This search finds the strain along [001] under uniaxial stress for which the transverse strain of Ge5SnTe4Se2 (Cm) equals 0.07 % within 0.01 %. Calculations: PET-OMat-S, UPET 0.3.1. The search is limited to -2, -1, +1 and +2 %. Runs at other settings are not possible.

We start at −2 %. The result is 0.15 %. The current value is too high, and a crystal that is stretched in one direction usually shrinks across it. We therefore try −1 % and get 0.07 %. That matches 0.07 % within the tolerance, and the search is done.